Search among crystals of three elements for a given band gap

Which of 8 crystals of three elements has a band gap of 2.11 eV within 0.10 eV is determined by HSE06 calculations in the unnamed plane-wave code, one candidate at a time. The underlying structures come from a prior relaxation with PBEsol.

The table lists the known mean atomic mass of every candidate.

| candidate | structure | mean atomic mass (u) |
|---|---|---|
| NiCO3 | R-3c | 23.74 |
| NaBiS2 | P-6m2 | 74.02 |
| RbZnF3 | cubic perovskite | 41.57 |
| WSeO6 | Fm-3m | 44.85 |
| V2NiO6 | P-1 | 28.51 |
| CsCrS2 | R-3m | 62.26 |
| SiGeO4 | P-3m1 | 27.45 |
| TiNiTe4 | P2/m | 102.83 |

Earlier results for crystals of three elements show that those with a higher mean atomic mass mostly have a smaller band gap, which guides the choice.

The search begins with NiCO3, at 4.80 eV. The result is too high. Next is CsCrS2, whose mean atomic mass is higher (62.26 u), giving 2.23 eV. This is too high, so a crystal with a higher mean atomic mass is next: NaBiS2, at 74.02 u. It gives 2.15 eV. This crystal satisfies the target within tolerance and is the one sought.